### Screening crystals of space group I4mm for a target elastic constant C33

The aim is to find, among 13 crystals of space group I4mm, one with an elastic constant C33 of 331 GPa, within 20 GPa. We calculate the elastic constant C33 for one candidate at a time with PET-OMAD-S in UPET. Earlier calculations give the formation energy of each candidate, listed below.

\begin{tabular}{lr}
\hline
candidate & formation energy (eV/atom) \\
\hline
MgGa3Pt & -0.44 \\
AlIn6As2P5 & -0.06 \\
Zr2Hf2TiN5 & -1.93 \\
VSiGe & -0.35 \\
TaW4Si9Ge & -0.41 \\
ZrHfAlN3 & -1.60 \\
ZrHfTiN3 & -1.93 \\
Pd2Pt2SiGe3 & -0.47 \\
YScInN3 & -1.21 \\
CuAgRu & 0.38 \\
CaIrSi3 & -0.68 \\
GaCuRu & -0.03 \\
SrMg2InGe & -0.40 \\
\hline
\end{tabular}

Among crystals of space group I4mm, a higher formation energy has mostly gone with a lower elastic constant C33 in earlier results, and the search uses that as a guide.

The search begins with GaCuRu, at 232 GPa. Too low. We move to a lower formation energy and try Pd2Pt2SiGe3 (−0.47 eV/atom), which gives 312 GPa. The search ends with Pd2Pt2SiGe3, at 312 GPa, which meets the target of 331 GPa.